We want to find the shear strain between [001] and [110] at which the mean nearest-neighbour distance of Al4Ni3Pt (P4/mmm) comes to 2.46 Å, to within 0.01 Å, using PBEsol calculations in VASP. Only the settings 0, +1.8, +3.6 and +5.4 % are available for runs.

The search begins at 0 %, with a result of 2.51 Å. The first run already used the setting at the end of the range, and its value came out too high. Only settings on one side remain, so the next run used +1.8 %, which gave 2.48 Å.

From a linear estimate through the last two points, the target lies near +3.0 %. We ran the closest available setting, +3.6 %, and obtained 2.46 Å. That result falls inside the tolerance, and the search ends after three runs.